Using PBE in VASP, we calculate the volume per atom of 12 crystals of two elements one at a time until we find one at 14.53 Å³, within 0.60 Å³. For each candidate we already know the mean atomic mass, as shown below.

\begin{tabular}{lrr}
\hline
candidate & structure & mean atomic mass (u) \\
\hline
VGe3 & Fm-3m & 67.2 \\
Al2Te & antifluorite & 60.5 \\
YbBi & I4\_1/amd & 191.0 \\
Ta4O & Im-3m & 148.0 \\
Ta2Ag & antifluorite & 156.6 \\
ZrRu & CsCl type & 96.1 \\
CdS & P2\_1 & 72.2 \\
PbTe2 & C2/m & 154.1 \\
ScC2 & P6\_3/mmc & 23.0 \\
InAg2 & C2/m & 110.2 \\
BAs & I4/mcm & 42.9 \\
Zn6O & P3m1 & 58.3 \\
\hline
\end{tabular}

Within crystals of two elements, earlier results link a higher mean atomic mass to a larger volume per atom in most cases. This relation shapes the choice of candidates.

A first run for PbTe2 yields 34.02 Å³. The result is above the target, which points to a crystal with a lower mean atomic mass. Next is ScC2 (23.0 u), giving 9.10 Å³. A linear estimate from the two most recent results gives a mean atomic mass of about 51.6 u. The nearest remaining crystal is Zn6O, with 58.3 u, and it gives 14.79 Å³. This crystal meets the target within the tolerance, so no further candidates were needed after three runs.